### TiTaAl8Co2 (Imm2): the biaxial strain in the (001) plane that gives a chosen volume per atom

This section asks which biaxial strain in the (001) plane gives TiTaAl8Co2 (Imm2) a volume per atom of 14.44 Å³, within 0.03 Å³, and answers it with PBEsol calculations in VASP. Calculations can be done at 0, +1, +2 and +3 % and at no other setting.

The first value, obtained at 0 %, is 14.27 Å³. It is known that stretching a crystal usually gives it more volume. With the current value too low, the search continues at +1 %, which yields 14.44 Å³. This is within the tolerance, and the search ends.